The question to be answered is at which pressure the lattice parameter a of Al2AsP (R3m) reaches 3.9219 Å, within 0.0020 Å. It is answered by calculations with GFN1-xTB in tblite. It is assumed that runs are possible at 0, 0.5, 1, 1.5 and 2 GPa and at no other settings.

A starting value of 3.9322 Å is obtained at 0 GPa.

The next setting is fixed by the observation that pressure usually shortens the lattice parameters. As the present value is too high, the run is made at 0.5 GPa. It gives 3.9230 Å.

This is within the tolerance, and the search is ended.